**Point defects in crystals that contain vanadium: which one has the wanted change in volume per atom**

The question is which of 13 point defects in crystals that contain vanadium has a change in volume per atom of 1.689 %, within 0.100 %. The change in volume per atom is calculated with r2SCAN+SOC in the unnamed code, one candidate at a time.

For reference, the table gives the distance to the site's neighbours of all candidates. The numbers are from earlier calculations.

| candidate | crystal structure | defect | mean distance to neighbours (Å) |
|---|---|---|---|
| ZrV2 | cubic Laves | 25% Hf | 3.047 |
| VAl3 | I4/mmm | 11.1% Ta | 2.776 |
| V3Si | Pm-3n | Ga-doped, cell of 32 atoms | 2.667 |
| LuVO4 | I4_1/a | 6.25% Se | 2.247 |
| TaV2 | cubic Laves | Sn-doped, cell of 24 atoms | 3.028 |
| BiVO4 | I4_1/a | P-doped, cell of 24 atoms | 2.536 |
| VCo2WSi2 | Pmc2_1 | 25% Ni | 2.584 |
| VRu | CsCl type | Nb-doped, cell of 32 atoms | 2.701 |
| VIr | P4/mmm | Pt-doped, cell of 32 atoms | 2.711 |
| VIr3 | Cu3Au type | Nb-doped, cell of 32 atoms | 2.734 |
| V3Ge | Pm-3n | Sn-doped, cell of 32 atoms | 2.740 |
| VMoB4 | Pmmm | Nb-doped, cell of 24 atoms | 2.390 |
| VAg3Te4 | P-43m | 12.5% Bi | 2.790 |

For point defects in crystals that contain vanadium, earlier data link distance to the site's neighbours and change in volume per atom in opposite directions. A larger distance to the site's neighbours mostly comes with a smaller change in volume per atom. The search follows this link.

First, Nb-doped VMoB4 is calculated. It gives 2.236 %. The value is too high. The next crystal, P-doped BiVO4, has a larger distance to the site's neighbours of 2.536 Å. The result is 3.435 %. P-doped BiVO4 did not follow the tendency. Its result is further from the target. The distance to the site's neighbours is not the whole story, and the search goes on. Since the value exceeds the target, the next candidate should have a larger distance to the site's neighbours. This is Sn-doped V3Ge, at 2.740 Å, which yields 1.645 %. The search ends with Sn-doped V3Ge, at 1.645 %. It took three runs.